**Finding the thickness of a film with (010) faces that gives NiSi (Pmmn) a chosen mean nearest-neighbour distance**

Here we want to know what thickness of a film with (010) faces brings the mean nearest-neighbour distance of NiSi (Pmmn) to 2.3132 Å, within a tolerance of 0.0010 Å. Each step is a calculation with PBEsol using VASP 6.6.1. Before you choose, check which settings are available. The calculations exist only for 6.5, 9.8, 13.1 and 16.3 Å.

As a first run, we take 9.8 Å. This gives 2.3104 Å. The value is too low. To learn which way to move, we need a second point, so we run at 13.1 Å and get 2.3130 Å. We are now within the tolerance, which ends the search after two runs.